At which biaxial strain in the (0001) plane does the mean nearest-neighbour distance of Lu (hcp) come to 3.4066 Å? We accept results within 0.0005 Å. The calculations use r2SCAN in VASP. The runs are limited to 0, +1, +2 and +3 %.

The first run is at 0 %. It gives 3.4030 Å. It is known that stretching a crystal usually moves its atoms apart. The current value is too low, so the next setting was +2 %. This run gave 3.4095 Å. Fitting a straight line to the last two runs, we expect the target at about +1.1 %. We run at +1 %, as close as we can get. The result is 3.4066 Å. This is within the tolerance of the target, so the search ends.